# Mo2C (CdI2 type): adjusting biaxial strain in the (10-10) plane to reach a wanted Fermi velocity

At what biaxial strain in the (10-10) plane does the Fermi velocity of Mo2C (CdI2 type) come to 6.397 ×10⁵ m/s, within 0.020 ×10⁵ m/s? Calculations with mBEEF in VASP will settle this. The calculations are limited to a fixed set of settings, namely -1.5, -0.75, 0, +0.75 and +1.5 %, and no values in between are available.

At 0 %, the starting point, the result is 6.650 ×10⁵ m/s.

That is too high, and from one run we cannot tell which way to go. So we try +1.5 % as well, which gives 6.394 ×10⁵ m/s. The result is close enough to the target of 6.397 ×10⁵ m/s, and no further runs are needed.